Finding the biaxial strain in the (001) plane that gives Sb4Te3S3 (C2/m) a chosen in-plane stress

In this search, the setting that changes is the biaxial strain in the (001) plane, and the goal is an in-plane stress of 0.794 GPa for Sb4Te3S3 (C2/m), within 0.100 GPa. All runs use r2SCAN+D3(BJ) in the unnamed plane-wave code. The calculations can only be carried out at a fixed set of settings, namely -2, -1, +1 and +2 %.

A first calculation at +2 % yields 1.082 GPa. It is known that more stretching needs more tensile stress. Because the result obtained so far is too high, the next run uses +1 %, and it yields 0.576 GPa. The target of 0.794 GPa lies between the results for +1 % and +2 %, two neighbouring settings, but neither of them comes within the tolerance. The closer of the two is +1 %, with 0.576 GPa. A straight line drawn between the two results would reach the target at about +1.4 %.